# Finding a desired maximum zone-centre phonon frequency without LO shift among crystals of space group P4mm that contain tin

Target: a maximum zone-centre phonon frequency without LO shift of 227.97 cm⁻¹, within 5.00 cm⁻¹. Candidates: 13 crystals of space group P4mm that contain tin. Method: PET-OMat-S in UPET, one candidate per run.

Earlier calculations give the volume per atom of each candidate:

| candidate | volume per atom (Å³) |
|---|---|
| In4Ni3Sn | 18.89 |
| Mn3Cu3Sn2 | 14.59 |
| Mn3Ni3Sn2 | 13.82 |
| Zn2SnAsP | 23.22 |
| YbWSnO6 | 14.01 |
| Mn3Rh3Sn2 | 15.50 |
| Mn3Fe3Sn2 | 14.11 |
| CoCu2Sn | 14.05 |
| MnCr3GaSn | 13.29 |
| Na2Al2SiSn | 23.42 |
| Mn3Ir3Sn2 | 15.49 |
| CoNiSiSn | 14.08 |
| Cs2Sn2Br3Cl3 | 38.70 |

For crystals of space group P4mm that contain tin, volume per atom and maximum zone-centre phonon frequency without LO shift mostly move in opposite directions in earlier results. A larger volume per atom therefore suggests a lower maximum zone-centre phonon frequency without LO shift.

For Mn3Cu3Sn2, the first candidate, the maximum zone-centre phonon frequency without LO shift is 249.11 cm⁻¹. This is too high, so a crystal with a larger volume per atom is next: Mn3Ir3Sn2, with 15.49 Å³. It gives 234.25 cm⁻¹. Since the value is too high, we try Mn3Rh3Sn2. Its volume per atom of 15.50 Å³ is larger. The result is 228.78 cm⁻¹. It meets the target within the tolerance. The search ends after three runs.